**Which of the sheets that contain selenium has the wanted minimum direct gap**

We look among 10 sheets that contain selenium for one with a minimum direct gap of 1.482 eV, within 0.040 eV. The minimum direct gap is calculated with LDA in GPAW, one candidate after another. As a starting point, earlier calculations supply the mean nearest-neighbour distance of each candidate, summarised below.

```
candidate,form,mean nearest-neighbour distance (Å)
InSnBiSe4,single layer,2.805
GaInSe2,"turned 180°, Se over Se",2.527
BiAsTeSe2,"turned 180°, Te over Bi",2.801
SbAsTeSe2,single layer,2.737
Ga2SeS,"turned 180°, S over a hollow",2.384
WSe2,"parallel, Se over a hollow",2.507
ZrSe2,single layer,2.651
Sc2Te2Se,single layer,2.732
Pb2TeSe,single layer,2.863
SnSe,single layer,2.673
```

Among sheets that contain selenium, a larger mean nearest-neighbour distance mostly goes with a smaller minimum direct gap, as earlier results show. This tells us which candidates to try first. Starting with SbAsTeSe2, we obtain a minimum direct gap of 0.849 eV. Too low. Following the rule of thumb, we move to a smaller mean nearest-neighbour distance and calculate GaInSe2 (2.527 Å), which gives 1.376 eV. Drawing a straight line through the last two results, we expect the target near a mean nearest-neighbour distance of 2.485 Å. The closest remaining candidate is WSe2 (2.507 Å), which yields 1.665 eV. Here the search stops with no hit. The rule behind the search, applied to the results gathered so far, calls for a mean nearest-neighbour distance between 2.507 Å and 2.527 Å. No candidate left untried lies between these bounds. The best result obtained is still that of GaInSe2, which gave 1.376 eV.